For LiGa2Ir (Heusler), the biaxial strain in the (001) plane is varied until the density equals 10.09 g/cm³ within 0.01 g/cm³. Each run uses r2SCAN in GPAW 26.7.0. The settings at which a run can be performed are -3, -1.5, 0, +1.5 and +3 %, and no intermediate values are available.

Starting point: +1.5 %, with a result of 10.19 g/cm³.

The current value is too high. Since stretching a crystal usually lowers its density, the next run moves to +3 %, which gives 10.10 g/cm³. That lies within the tolerance, so no further run is needed. Total: two runs.